At which share of Ti replaced by W does TiZnIr2 (Heusler) reach a lattice parameter a of 6.0578 Å, within 0.0010 Å? This is determined by calculations with PET-OMAD-S in UPET. The permitted settings are 0, 7.69, 12.5 and 25 %. No other values can be requested.

Run 1: 25 %, result 6.0740 Å. After the first run, at a boundary setting, the value exceeded the target. The search continues on the one remaining side with 7.69 %, which yields 6.0583 Å. This value meets the target within the tolerance, and the search is finished after two runs.